This record addresses the following question: at which shear strain between [100] and [010] does the minimum direct gap of FeAsS (P2_1/c) reach 0.895 eV, within 0.004 eV? The answer is determined by calculations with PBEsol in VASP 6.6.1. Calculations are available only at the following settings: 0, +2.25, +4.5 and +6.75 %.

The run at +2.25 %, the first of the series, gives 0.916 eV. This is above the target. Since one run does not show which direction to take, a second run is made at +6.75 %, giving 0.841 eV. On a straight line through the last two results, the target lies at approximately +3.5 %. At +4.5 %, the closest available setting, the value is 0.893 eV. With this result the target of 0.895 eV is met within the tolerance, and the search ends.